Using GLLB-SC in GPAW, we looked for the pressure at which the band gap of ZrHfO4 (Pc) comes to 7.530 eV, allowing a deviation of 0.040 eV. Each structure was first relaxed with r2SCAN, and these calculations started from the result. The available runs are restricted to 0, 4, 8, 12 and 16 GPa, and intermediate settings were not computed.

The first run, at 0 GPa, gives 6.815 eV. With the first run at an extreme setting giving too low a value, there was only one way to go, and 4 GPa was run next, giving 6.930 eV.

Since the value moved toward the target without reaching it, we went on to 8 GPa, which yields 7.154 eV. By a linear estimate from the last two results the target lies near 14.7 GPa, so the next run was at 16 GPa, the closest available, giving 7.531 eV. The target, 7.530 eV, is thus reached within the tolerance after four runs, and the search ends.